This search looks for the biaxial strain in the (0001) plane that brings the in-plane stress of In2SeS (P-6m2) to 0.614 GPa, with a tolerance of 0.100 GPa, using PBE+D3(BJ) calculations run in VASP. Only the settings -1.5, -0.75, +0.75 and +1.5 % were available for the runs.

The initial setting is +1.5 %, and it gives 1.143 GPa.

Because more stretching needs more tensile stress, a result that is too high tells us which side of the range to try next. We therefore choose +0.75 % and obtain 0.591 GPa.

This lies within the tolerance, which completes the search.